# Dependence of the mean nearest-neighbour distance of Sr2HgB2O6 (R-3m) on biaxial strain in the (0001) plane

At which biaxial strain in the (0001) plane does the mean nearest-neighbour distance of Sr2HgB2O6 (R-3m) equal 1.6945 Å, within 0.0010 Å? r2SCAN calculations in VASP 6.6.1 are used to answer this. Runs are available at -3, -2, -1 and 0 % and at no intermediate or further settings.

A first run at 0 % results in 1.7093 Å. So far the result is too high. From physics, stretching a crystal usually moves its atoms apart. Accordingly, −1 % was run next, and it gave 1.7024 Å. A straight line through the last two runs reaches the target at about −2.1 %. The nearest available setting is −2 %, which gives 1.6949 Å. Since this is close enough to 1.6945 Å, the search is complete.